### Finding the strain along [1-100] under uniaxial stress at which AlIn3As2P2 (R3m) reaches a target transverse strain

This section asks which strain along [1-100] under uniaxial stress gives AlIn3As2P2 (R3m) a transverse strain of -0.377 %, within 0.040 %, and answers it with PET-MAD-S 1.6 calculations in UPET 0.3.1. Calculations can be done at -1.5, -0.75, +0.75 and +1.5 % and at no other setting.

At -0.75 %, the first run gives 0.231 %.

It is known that a crystal that is stretched in one direction usually shrinks across it. With the current value too high, the search continues at +1.5 %, which yields -0.404 %.

This agrees with -0.377 % to within the tolerance, and the search is complete.

To reach exactly -0.377 %, the setting would need to be about +1.404 %, as interpolation between runs shows.